We seek the share of N replaced by As at which the lattice parameter c of GaN (wurtzite) reaches 6.68 Å within 0.07 Å, using calculations with PET-OMat-S in UPET. Runs exist for 0, 12.5, 50, 87.5 and 100 % and for no other setting.

At 0 %, the first run yields 5.24 Å.

With the first run at an end of the range and its value too low, the remaining candidates all lie on one side. 50 % comes next and yields 5.93 Å.

Continuing in the same direction to 100 % gives 6.68 Å, as the last step was not large enough.

This is within tolerance of the target, and the search ends.